### Films that contain zirconium screened for a target electron affinity

Target: electron affinity of 4.1 eV, within 0.1 eV, among 9 films that contain zirconium. Method HSE06@PBE, program GPAW, one candidate per run. Relaxation of the structures had been done with PBEsol in advance. For reference, the band gap of each candidate, known from previous calculations, is tabulated here.

<table>
<tr><th>candidate</th><th>crystal structure</th><th>film</th><th>band gap (eV)</th></tr>
<tr><td>ZrO2(001)</td><td>I4_1/amd</td><td>5.3 Å</td><td>5.59</td></tr>
<tr><td>Zr3Hf3Se4O8(001)</td><td>–</td><td>8 Å, Se at the surface</td><td>2.64</td></tr>
<tr><td>ZrHfS4(010)</td><td>P2_1/c</td><td>6.3 Å</td><td>3.28</td></tr>
<tr><td>Zr5S2O8(101)</td><td>–</td><td>15 Å, S at the surface</td><td>3.54</td></tr>
<tr><td>BaZrS3(001)</td><td>Pnma</td><td>3.5 Å</td><td>1.90</td></tr>
<tr><td>Zr2SeO3(100)</td><td>–</td><td>10 Å, Se at the surface</td><td>1.68</td></tr>
<tr><td>ZrPdSn(110)</td><td>half-Heusler</td><td>4.5 Å</td><td>0.72</td></tr>
<tr><td>BaLa2ZrO6(001)</td><td>P2_1/c</td><td>6.0 Å</td><td>4.25</td></tr>
<tr><td>ZrSiO4(110)</td><td>–</td><td>9 Å, O at the surface</td><td>6.40</td></tr>
</table>

In earlier results for films that contain zirconium, the electron affinity is mostly smaller where the band gap is larger. This was taken as a guide for the search among films that contain zirconium.

Starting with Zr2SeO3(100), an electron affinity of 4.5 eV is obtained.

Too high. Next is Zr3Hf3Se4O8(001), whose band gap is larger (2.64 eV). Result: 4.3 eV.

A straight line through the last two results puts the target at a band gap of about 3.60 eV. Of those left, Zr5S2O8(101) comes nearest (3.54 eV) and gives 4.2 eV.

This result meets the target of 4.1 eV, so the crystal sought has been found, after three runs.